This section determines, by calculation with PBE in GPAW, the share of Te replaced by Se that gives MoTe2 (single layer) a lattice parameter a of 3.3246 Å to within 0.0100 Å. At settings other than 0, 16.7, 50, 83.3 and 100 %, no runs could be done.

At 0 %, the first calculation yields 3.5447 Å. The first run was made at one end of the available range of settings, and its value was too high. Only settings on one side therefore remain, and the next run, at 50 %, gives 3.4238 Å.

A straight line fitted through the two latest points meets the target near 91 %. The closest setting available, 83.3 %, yields 3.3529 Å. A straight line through the last two runs reaches the target at about 97 %. The nearest available setting is 100 %, which gives 3.3178 Å. The deviation from the target is now within the tolerance, and the search is concluded.